Target: a density of 7.94 g/cm³ for Lu2ScAlO6 (I4/m), within 0.03 g/cm³. The setting varied is pressure, and each run uses CHGNet 0.3.0 in the chgnet package. No settings other than 0, 4, 8 and 16 GPa are available for calculation.

At 0 GPa, the first result is 7.76 g/cm³.

So far the value is too low. It is known that pressure raises the density. Accordingly, 4 GPa is tried next and gives 7.93 g/cm³.

That meets the target of 7.94 g/cm³ within the tolerance, and the search stops after two runs.